Among 13 films that contain tellurium, one with an electron affinity of 3.7 eV, within 0.1 eV, is sought. Calculations use PBEsol in Quantum ESPRESSO 7.5, one candidate per run. The band gap of each candidate is known from earlier calculations and is listed below.

\begin{tabular}{lrrr}
\hline
candidate & crystal structure & film & band gap (eV) \\
\hline
Mg2Zn2Te3S(010) & Cm & 4.3 Å & 2.749 \\
SnPbTeSe(11-20) & R3m & 8.7 Å & 0.716 \\
Ge4SnTe4S(11-20) & R3m & 6.3 Å & 0.378 \\
Zn2TeS(11-20) & P3m1 & 8.1 Å & 1.987 \\
Ge2SnTe2Se(11-20) & P3m1 & 6.3 Å & 0.335 \\
HgTe(10-10) & P3\_221 & 5.2 Å & 0.323 \\
SnPb2Te2Se(11-20) & P-3m1 & 8.9 Å & 0.643 \\
MnCdTe2(11-20) & P3m1 & 9.0 Å & 0.469 \\
Cd3HgTe3Se(11-20) & R3m & 11.3 Å & 0.960 \\
NaGaTe2(101) & I4/mcm & 15.5 Å & 0.642 \\
Cd4HgTe5(100) & Imm2 & 4.6 Å & 1.789 \\
Zn5Te4Se(100) & Imm2 & 6.4 Å & 1.504 \\
Zn4TeS3(11-20) & P3m1 & 7.8 Å & 2.006 \\
\hline
\end{tabular}

Earlier results for films that contain tellurium mostly pair a larger band gap with a smaller electron affinity. The next candidate is chosen on that basis.

First run: NaGaTe2(101), giving 4.2 eV. To bring the value down, Zn5Te4Se(100) (band gap 1.504 eV, so larger) is tried: 3.8 eV. With this result inside the tolerance, this crystal is the answer. The search ends.